**Search among crystals of space group P3m1 that contain phosphorus for a wanted maximum zone-centre phonon frequency without LO shift**

Aim: among 13 crystals of space group P3m1 that contain phosphorus, find one with a maximum zone-centre phonon frequency without LO shift of 299.0 cm⁻¹, within 20.0 cm⁻¹. Candidates are calculated one by one with PBEsol in the unnamed plane-wave code. Known bulk modulus per candidate, taken from previous calculations:

```
candidate    bulk modulus (GPa)
Al2PN                     116.8
Al6PN5                    160.3
Al2SbP                     65.7
Al6SbAs4P                  70.0
Al2Ga4P3N3                116.5
TaWMoP3                   235.7
Al5GaP3N3                 117.1
Al2Ga4Sb3P3                62.8
In6As5P                    57.3
In6SbAs4P                  54.1
GaB2SbP2                  108.3
AlGaIn4P6                  71.5
MgGePN                     81.6
```

Guide for the search: in crystals of space group P3m1 that contain phosphorus, earlier results pair a higher bulk modulus mostly with a higher maximum zone-centre phonon frequency without LO shift.

For TaWMoP3, calculated first, the result is 439.4 cm⁻¹. Since the value is above the target, Al6PN5 follows, with its lower bulk modulus of 160.3 GPa. It gives 788.9 cm⁻¹. Al6PN5 does not follow the rule of thumb: its result is further from the target. Other factors besides the bulk modulus play a part. A lower bulk modulus should lower the result. Candidate In6SbAs4P (54.1 GPa) gives 298.6 cm⁻¹. That matches the target within tolerance. The search ends with this crystal.